**Strain along [001] under uniaxial stress required for a given uniaxial stress of GaIn2Sb3 (Pm)**

For GaIn2Sb3 (Pm), the strain along [001] under uniaxial stress is varied until the calculated uniaxial stress equals -0.865 GPa within 0.200 GPa. All runs use PBE in VASP. Calculations are available only at the following settings: -3, -1.5, +1.5 and +3 %.

An initial run is made at +3 % and gives 2.001 GPa.

With the result too high, the next setting is chosen on the side indicated by physics: more stretching needs more tensile stress. The run at -1.5 % returns -0.924 GPa.

The result agrees with the target of -0.865 GPa within the tolerance, so no further runs are needed.

Interpolated between the runs, the setting for exactly -0.865 GPa is about -1.41 %.